The question here is at which pressure the density of Nb2AsP (Pc) reaches 7.248 g/cm³, within 0.020 g/cm³. I answer it with calculations using PBE in GPAW 26.7.0. Runs are possible only at the following settings: 0, 3, 6 and 12 GPa.

Starting at 0 GPa, the calculation gives 7.199 g/cm³. The value so far is too low. Since pressure raises the density, the next run moves to 6 GPa, which gives 7.434 g/cm³. With the target between the runs at 0 GPa and 6 GPa, the next one is at 3 GPa, giving 7.320 g/cm³. The search ends without a match. The target of 7.248 g/cm³ lies between the results of 0 GPa and 3 GPa, which are neighbours among the available settings, yet both fall outside the tolerance. 0 GPa comes closest, at 7.199 g/cm³. Interpolating linearly between the two gives about 1.2 GPa for the target.